In this exercise, we look for the biaxial strain in its plane at which ZrPtSe2S2 (single layer) has a band gap of 0.885 eV, to within 0.007 eV. The calculations use r2SCAN in GPAW 26.7.0. Before these calculations, all structures were relaxed with PBE. Keep in mind that runs exist for 0, +0.8, +1.6 and +3.2 % only.

At 0 %, the first calculation gives 0.842 eV.

With +0.8 %, the next run gives 0.889 eV. This is the only direction left, because the first run used the last setting at one end of the range and its value was too low.

We are within the tolerance now, so the search stops here after two runs.